Runs with PET-OMat-S in UPET are made on 11 crystals of space group P6_3/mmc, one candidate at a time, to find one with a Debye temperature of 226 K to within 20 K. Earlier calculations give the following values of volume per atom for the candidates.

```
candidate  volume per atom (Å³)
MoN                       10.09
Hf4VN3                    13.60
BaMoS3                    23.34
GdAgPb                    25.51
Nb2Al3Pt                  15.86
Hf2AlN                    15.84
Al3Co                     14.15
AlMo4C3                   12.02
Ti4SiN3                   11.00
Zr2VC                     16.29
HfNb4C3                   13.92
```

As a guide: in earlier results for crystals of space group P6_3/mmc, a larger volume per atom usually came with a lower Debye temperature.

The first candidate is Al3Co, and its Debye temperature comes out as 501 K. Above target, hence a candidate with a larger volume per atom: BaMoS3, with 23.34 Å³, giving 222 K. This crystal meets the target of 226 K, so no further candidates need checking.